For Zn4CdSeS4 (R3m), I searched for the strain along [11-20] under uniaxial stress that brings the mean nearest-neighbour distance to 2.381 Å ± 0.001 Å. All runs used MACE-MPA-0 in MACE 0.3.16. In this setup, runs are possible only at -3.6, -2.4, -1.2 and 0 %.

I began with a run at -1.2 %, which gave 2.388 Å. So far the result is too high. It is known that stretching a crystal usually moves its atoms apart. On that basis I continued with -3.6 %, which gave 2.381 Å. The result lies within the tolerance of the target, so no further runs are needed.